### A crystal with a target estimated Vickers hardness among crystals that contain antimony

The aim is to find which of 11 crystals that contain antimony has an estimated Vickers hardness of 3.41 GPa, within 0.09 GPa. The estimated Vickers hardness is calculated for one candidate at a time, with PBEsol in SIESTA. The table below lists the formation energy for each candidate. The values come from earlier calculations.

```
candidate	structure	formation energy (eV/atom)
AlGaSbAs	P3m1	-0.233
Ga2SbP	P3m1	-0.170
Al4SbAs3	P-43m	-0.351
Al3SbAs2	P3m1	-0.317
In4Sb3P	P-43m	-0.082
AlGa2SbP2	P3m1	-0.283
GaIn2Sb2As	Imm2	-0.112
AlGa2InSb4	Pmm2	-0.102
AlGaSbP	Pmm2	-0.233
In5Sb3As2	I-4m2	-0.114
AlIn2Sb3	I-4m2	-0.090
```

Within crystals that contain antimony, earlier results show a trend. Those whose formation energy is higher mostly have an estimated Vickers hardness that is lower. This trend guides which candidate is taken next. The first candidate is GaIn2Sb2As. Its estimated Vickers hardness comes out as 3.75 GPa. Since the result lies above the target, a crystal with a higher formation energy is taken next: In4Sb3P, at −0.082 eV/atom, which gives 3.38 GPa. The target was 3.41 GPa, and this result lies within the tolerance. This crystal is therefore the one that was sought.